### Dependence of the band gap of HfSnO4 (R-3m) on pressure

At which pressure does the band gap of HfSnO4 (R-3m) come to 2.87 eV, within 0.04 eV? This is determined from PBEsol calculations carried out in VASP. Runs can be performed at 0, 5, 10, 15 and 20 GPa and at no other settings.

The search begins at 20 GPa, where the value is 3.02 eV. The search began at an extreme of the available settings. The value obtained there was too high, which leaves only settings on one side. Of these, 10 GPa is taken next and gives 2.69 eV.

A straight line through the last two runs reaches the target at about 15.5 GPa. The nearest available setting, 15 GPa, gives 2.87 eV. The target, 2.87 eV, is thus reached within the tolerance after three runs.